## Tuning the lattice parameter b of InAu (Cmmm) by pressure

Goal: find the pressure at which the lattice parameter b of InAu (Cmmm) reaches 5.263 Å, within 0.010 Å. Calculated with PBE in VASP. The available settings are 0, 1.5, 3, 4.5 and 6 GPa. Nothing in between can be run.

First run at 0 GPa: 5.744 Å. Value too high at this point. Pressure usually shortens the lattice parameters, so we try 3 GPa next. The run gives 5.296 Å. Right direction, not far enough. Next: 6 GPa. It gives 5.235 Å. By a straight line through the last two points, the target lies at about 4.6 GPa. The run at 4.5 GPa, the closest setting available, gives 5.264 Å. This meets the target of 5.263 Å. Done after four runs.